## Selecting from crystals with the wurtzite structure by volume per atom

Find which of 12 crystals with the wurtzite structure has a volume per atom within 0.8 Å³ of 39.5 Å³. Each candidate is calculated in turn, using PBEsol in GPAW 26.7.0.

The table gives the known mean atomic mass of each candidate.

```
candidate,mean atomic mass (u)
CuCl,49.5
CdS,72.2
AgI,117.4
GaAs,72.3
NbN,53.5
SiGe,50.4
CuI,95.2
MgO,20.2
BiSb,165.4
LiI,66.9
GeTe,100.1
BeSe,44.0
```

In earlier results for crystals with the wurtzite structure, the mean atomic mass and volume per atom mostly rise together, a higher mean atomic mass going with a larger volume per atom. This shapes the choice.

We begin with GeTe, which gives 32.6 Å³. Too low, so AgI is tried next, with its higher mean atomic mass of 117.4 u. Result: 33.9 Å³. Below target, so the next candidate has a higher mean atomic mass. This is BiSb, at 165.4 u, giving 40.0 Å³. The result agrees with the target of 39.5 Å³ within the tolerance, so this is the crystal sought.